**Screening crystals of four elements by maximum zone-centre phonon frequency without LO shift**

We have 11 crystals of four elements and want the one whose maximum zone-centre phonon frequency without LO shift is 215.1 cm⁻¹, give or take 20.0 cm⁻¹. Using PET-OMAD-S in UPET, we compute the maximum zone-centre phonon frequency without LO shift candidate by candidate. We start from known values. Earlier calculations give the following mean nearest-neighbour distances:

\begin{tabular}{lr}
\hline
candidate & mean nearest-neighbour distance (Å) \\
\hline
HfVSiGe (Pmm2) & 2.54 \\
Li6MoSiO8 (Pm) & 1.78 \\
Sc2Cd2P2C (P-6m2) & 2.38 \\
Ca2TiGeAs4 (I-4) & 2.56 \\
ZnCdAsI (R3m) & 2.53 \\
YSc3GaN5 (Cm) & 2.18 \\
Mg2ZnGe3S6 (P2/m) & 2.60 \\
Be7HgTe2Se6 (Amm2) & 2.27 \\
Ga4SbAsP2 (I-42m) & 2.42 \\
ZnPb2Te2S (P-3m1) & 2.90 \\
Ca6Bi3Br2Cl (P31m) & 2.94 \\
\hline
\end{tabular}

We can use a trend from earlier results. For crystals of four elements, the maximum zone-centre phonon frequency without LO shift is mostly lower where the mean nearest-neighbour distance is larger.

1. The first candidate, Mg2ZnGe3S6, comes out at 294.7 cm⁻¹.
2. The value is too high. Going to a larger mean nearest-neighbour distance, the next candidate is ZnPb2Te2S at 2.90 Å, giving 220.0 cm⁻¹.

Close enough to 215.1 cm⁻¹. This crystal is the one we were after.